Sought: the pressure at which BiSbTe2O2 (Cmmm) has a lattice parameter b of 11.93 Å, within 0.02 Å. Calculations with r2SCAN in the unnamed plane-wave code. The available settings are limited to 0, 1.5, 3, 4.5 and 6 GPa.

At 1.5 GPa the value is 11.80 Å. The value so far is too low. Since pressure usually shortens the lattice parameters, the next setting is 0 GPa, which gives 11.93 Å. The search is complete after two runs, as this result lies within tolerance.